We search 11 crystals of four elements for an effective hole mass of 2.099 mₑ, allowing 0.070 mₑ. One candidate at a time is calculated with PBEsol in VASP.

The minimum direct gap of every candidate is already known from earlier calculations. The table lists these values.

```json
[
  {"candidate": "Li2Ga2TeSe3 (C2)", "minimum direct gap (eV)": 2.0},
  {"candidate": "Al2CdTe2Se2 (C2)", "minimum direct gap (eV)": 1.5},
  {"candidate": "Zr4NiPt3Ge4 (R3m)", "minimum direct gap (eV)": 1.3},
  {"candidate": "Cs2LiVS4 (Fddd)", "minimum direct gap (eV)": 1.6},
  {"candidate": "VBi2PO8 (I-4)", "minimum direct gap (eV)": 2.2},
  {"candidate": "Al4GaBN6 (P3m1)", "minimum direct gap (eV)": 3.5},
  {"candidate": "Sc2SiSnO7 (Cm)", "minimum direct gap (eV)": 4.1},
  {"candidate": "GaInCdTe4 (P222)", "minimum direct gap (eV)": 0.6},
  {"candidate": "NaSbTeSe (P3m1)", "minimum direct gap (eV)": 0.3},
  {"candidate": "MgZnPI (P3m1)", "minimum direct gap (eV)": 0.8},
  {"candidate": "RbScHf2O6 (P4/mmm)", "minimum direct gap (eV)": 1.8}
]
```

Earlier results for crystals of four elements show that those with a larger minimum direct gap mostly have a larger effective hole mass. This guides the choice of the next candidate. First comes Al4GaBN6, whose effective hole mass is 0.837 mₑ. Below the target: the next choice is Sc2SiSnO7, with a larger minimum direct gap of 4.1 eV, giving 2.148 mₑ. This is the crystal sought. It was found after two runs.